Among 11 crystals of space group R-3m, we look for one whose band gap is 1.4 eV, to within 0.2 eV. Each candidate is calculated in turn with HSE06@PBE, using GPAW. The crystal structures had been relaxed beforehand with another method, PBE.

The mean atomic mass is already known for all candidates. It is listed in the following table.

<table>
<tr><th>candidate</th><th>mean atomic mass (u)</th></tr>
<tr><td>ZrHfO4</td><td>55.62</td></tr>
<tr><td>NaLiAs2F12</td><td>25.48</td></tr>
<tr><td>BaSr2P2O8</td><td>38.65</td></tr>
<tr><td>YGaN2</td><td>46.66</td></tr>
<tr><td>KYO2</td><td>40.00</td></tr>
<tr><td>Cs4HfSnI12</td><td>130.65</td></tr>
<tr><td>YInN2</td><td>57.94</td></tr>
<tr><td>Si4BiSb3O14</td><td>41.39</td></tr>
<tr><td>YAlN2</td><td>35.98</td></tr>
<tr><td>K4HgP2</td><td>59.85</td></tr>
<tr><td>BaSrF4</td><td>50.16</td></tr>
</table>

Within crystals of space group R-3m, earlier results show a higher mean atomic mass mostly paired with a smaller band gap, and this is what guides the choice here.

The search starts with YAlN2. Its band gap is 1.9 eV. To bring the value down, we move to a higher mean atomic mass and take KYO2, at 40.00 u. The calculation gives 5.7 eV. Contrary to the rule of thumb, KYO2 lies further from the target. Evidently the mean atomic mass is not the whole story, and we continue. Since the value is too high, the next candidate is K4HgP2, with a higher mean atomic mass of 59.85 u. Its result is 1.5 eV. With this, the crystal that matches the target of 1.4 eV has been found.